Calculations with MACE-MPA-0 in MACE determine the pressure that brings the mean nearest-neighbour distance of NbRu3 (Cu3Au type) to 2.7666 Å within 0.0020 Å. The available settings are limited to 0, 2.5, 5, 7.5 and 10 GPa.

Run 1 at 0 GPa: 2.7725 Å.

The value so far is too high. Since pressure usually brings the atoms closer together, the next setting is 2.5 GPa, which gives 2.7633 Å.

No setting meets the target of 2.7666 Å. The neighbouring settings 0 GPa and 2.5 GPa bracket it, but neither is within tolerance. Closest is 2.5 GPa with 2.7633 Å. A linear interpolation reaches the target at about 1.6 GPa.